Which of 12 crystals that contain yttrium attains a band gap of 4.89 eV, within a tolerance of 0.20 eV? Candidates are calculated in turn, at the r2SCAN level in VASP. From earlier work, the mean nearest-neighbour distance is available for each of the candidates, and is collected in the following table.

| candidate | structure | mean nearest-neighbour distance (Å) |
|---|---|---|
| La2YAlO6 | R-3 | 2.05 |
| LaLuYAlO6 | R3 | 2.05 |
| Cs2YAuI6 | P4/mmm | 3.17 |
| Y2S3 | P-3m1 | 2.72 |
| Y2Mg3Ag5 | Amm2 | 2.75 |
| Y6ScInN8 | R-3m | 2.40 |
| K2YAgBr6 | Fm-3m | 3.01 |
| Ba2YNbO6 | Fm-3m | 2.22 |
| YNbN2 | P3m1 | 2.27 |
| Y3GaC | Pm-3m | 2.63 |
| Y2GaN3 | I4/mmm | 2.18 |
| LaYGe4 | P6/mmm | 2.77 |

Among crystals that contain yttrium, a larger mean nearest-neighbour distance has generally gone together with a smaller band gap in earlier results. The search makes use of this.

1. For Ba2YNbO6, the first crystal calculated, the band gap is 3.52 eV.
2. The next candidate, La2YAlO6, has a smaller mean nearest-neighbour distance, namely 2.05 Å, since the last result was too low. Its value is 4.84 eV.

As the value lies within the tolerance of the target, this crystal is the one sought, found after two runs.